Which of 12 crystals with the half-Heusler structure has a volume per atom of 16.66 Å³, within 0.50 Å³? The candidates are calculated one by one with SCAN in VASP.

Prior to the search, the mean atomic mass of each candidate is known. These values are given below.

```
candidate  mean atomic mass (u)
TiNiSn                       75
MgAuSn                      113
ScAuSn                      120
LiZnN                        29
InNiSb                       98
LiMgAs                       35
YPtGe                       119
LuPtSb                      164
LuAuSn                      164
LiMgN                        15
KNaTe                        63
ScAuGe                      105
```

For crystals with the half-Heusler structure, earlier results indicate that the volume per atom is mostly larger where the mean atomic mass is higher. The choice of the next candidate follows this. The first crystal calculated is LuPtSb, with the result 22.19 Å³. Since the value is too high, a candidate with a lower mean atomic mass follows, namely ScAuSn with 120 u. The calculation gives 22.03 Å³. The result lies above the target. Moving to a lower mean atomic mass, the next candidate is TiNiSn, at 75 u, and it gives 16.90 Å³. For TiNiSn, the value of 16.90 Å³ falls within the tolerance, which concludes the search after three runs.